### Adjusting biaxial strain in the (0001) plane to set the volume per atom of Cr2O3 (R-3c)

The aim is to find the biaxial strain in the (0001) plane at which the volume per atom of Cr2O3 (R-3c) equals 9.308 Å³ to within 0.006 Å³. Calculations were performed with PBEsol in GPAW 26.7.0. Calculations are available only at -0.5, 0, +0.5 and +1 %.

The search starts at 0 %, with a result of 9.349 Å³.

Because stretching a crystal usually gives it more volume and the present value is too high, setting -0.5 % was taken next. It gave 9.307 Å³.

The result agrees with the target of 9.308 Å³ within the tolerance, so no further runs were made.